At which thickness of a film with (100) faces does the mean nearest-neighbour distance of GaB2N3 (Imm2) reach 1.5566 Å, within 0.0010 Å? We answer this with r2SCAN calculations in VASP 6.6.1. In this exercise, calculations are limited to 4.1, 5.4, 6.8 and 8.2 Å.

We start at 4.1 Å and get 1.5540 Å.

Our first run sat at the end of the range of settings, and its value came out too low. Only settings on one side remain, so we try 5.4 Å next, which gives 1.5573 Å. That is close enough to the target of 1.5566 Å, and we stop after two runs.